Locating a target volume per atom among crystals of space group Pm-3n

Among 12 crystals of space group Pm-3n, the search is for one with a volume per atom of 18.089 Å³ within 0.200 Å³, using PBEsol calculations in SIESTA, one candidate at a time. The table below lists the mean atomic mass, already known, for each candidate.

\begin{tabular}{lr}
\hline
candidate & mean atomic mass (u) \\
\hline
Re3Si & 146.68 \\
Nb3Au & 118.92 \\
Nb3Sn & 99.36 \\
Ta & 180.95 \\
Ta3Sn & 165.39 \\
Mo & 95.95 \\
Cr3Si & 46.02 \\
V3Si & 45.23 \\
Ta3Si & 142.73 \\
V & 50.94 \\
V3Sn & 67.88 \\
Mo3Ge & 90.12 \\
\hline
\end{tabular}

For crystals of space group Pm-3n, earlier results point to a link: a higher mean atomic mass usually comes with a larger volume per atom. The search uses this as a guide.

The search opens with Mo, which gives 15.672 Å³. This is too low, so a crystal with a higher mean atomic mass is next: Ta3Si, with 142.73 u. It gives 16.348 Å³. The value lies below the target, so the search turns to a higher mean atomic mass and takes Ta, at 180.95 u. This gives 18.145 Å³. Here the search stops, since this crystal meets the target within the tolerance.